Calculations with PBE in Quantum ESPRESSO, made for one candidate at a time, are to find which of 9 crystals that contain gallium has a formation energy of -0.491 eV/atom, within 0.050 eV/atom.

Previous calculations provide the volume per atom for all candidates.

```
candidate         volume per atom (Å³)
AlGaPN (Pmm2)                    15.53
AlGaTlP3 (Imm2)                  23.13
NbGaCo2 (P4/mmm)                 12.99
ScGa3N4 (P-6m2)                  11.95
GaIn3P4 (P-43m)                  24.99
GaGe3 (Fm-3m)                    19.25
Y4GaN5 (R-3m)                    13.77
MgAlGaO4 (R3m)                   10.64
GaCuS2 (P3m1)                    19.41
```

For crystals that contain gallium, previous results indicate that the formation energy is mostly higher where the volume per atom is larger. The search uses this to select candidates.

The first candidate is AlGaTlP3, whose formation energy comes out as -0.253 eV/atom.

Too high a result calls for a smaller volume per atom. The choice falls on GaCuS2, whose volume per atom is 19.41 Å³, and it gives -0.488 eV/atom.

This crystal is therefore the one sought, and the search ends.